## Search among crystals of three elements for a target volume per atom

To identify which of 15 crystals of three elements had a volume per atom of 26.19 Å³ within 0.20 Å³, the candidates were calculated individually with PBEsol+U in SIESTA 5.4.2.

The following table gives the mean atomic mass of each candidate, which was known before the search began.

```
candidate  structure  mean atomic mass (u)
Na3AgO2         R-3c                    35
TaSbO5          P2/m                    55
NaCoO2          R-3m                    28
AuReO4        I4_1/a                    75
CoSO4           Cmcm                    26
CrPbO4          Pnma                    54
InCuSe2     P6_3/mmc                    84
Si2N2O        Cmc2_1                    20
CuReO4         Fd-3m                    52
TiTl2F6        P-3m1                    63
MgSnO3          P4mm                    38
Rb3VO8         I-42m                    36
MgWO4           Cmcm                    45
MgTiO3           R3m                    24
CaCo2O4       spinel                    32
```

In earlier results for crystals of three elements, crystals whose mean atomic mass was higher mostly also had a larger volume per atom. Candidates were chosen with this in mind.

The first candidate was Rb3VO8, whose volume per atom came out as 15.69 Å³.

The value lay below the target, so the search moved to a higher mean atomic mass. For AuReO4, with 75 u, the calculation gave 13.35 Å³.

The result for AuReO4 moved away from the target, contrary to the rule of thumb, which showed that the mean atomic mass was not the only factor. As the value fell short of the target, the next candidate was InCuSe2, whose mean atomic mass was higher at 84 u. The result was 26.22 Å³.

At 26.22 Å³, the result for InCuSe2 met the target of 26.19 Å³. In total, three runs had been made.